Calculations with PBEsol in the unnamed plane-wave code were made one candidate at a time to find which of 9 crystals that contain titanium had an elastic constant C44 of 38 GPa, with a tolerance of 4 GPa. For each candidate, the formation energy was available from previous calculations, as the table shows.

| candidate | structure | formation energy (eV/atom) |
|---|---|---|
| TiAl2W3C2 | P3m1 | -0.28 |
| TiAlIrW | F-43m | -0.35 |
| TiCu | R-3m | 0.10 |
| HfTiN2 | P4/nmm | -1.87 |
| SrTi2SnO6 | P4/mmm | -2.77 |
| Ti2CoNi2Si4 | P3m1 | -0.67 |
| Ti3Mo2 | R-3m | -0.12 |
| TiNb2Mo3 | P4/mmm | -0.10 |
| TiTaAlRh | P4mm | -0.45 |

Previous results had indicated that, among crystals that contain titanium, a higher formation energy usually meant a lower elastic constant C44, and candidates were chosen with this in view.

The first crystal calculated was TiAl2W3C2. Its elastic constant C44 came out at 152 GPa.

Since the result was too high, the search moved to TiCu, a crystal with a higher formation energy of 0.10 eV/atom. Its value was 39 GPa.

With this, the crystal in question had been found, and the search concluded.